The task was to determine at which pressure SnF4 (C2/c) has a maximum zone-centre phonon frequency without LO shift of 549.5 cm⁻¹ to within 0.8 cm⁻¹. I answered it with r2SCAN+D3(BJ) runs in the unnamed plane-wave code. The available settings are limited to 0, 1, 2, 3 and 4 GPa, and I have no runs at any other value.

The first run, at 0 GPa, gave 545.8 cm⁻¹.

I started at the end of the available range and got a value that was too low. That leaves only the settings on one side, and I continued with 1 GPa, which gave 549.9 cm⁻¹.

At 1 GPa I obtained 549.9 cm⁻¹, which meets the target. In total I needed two runs.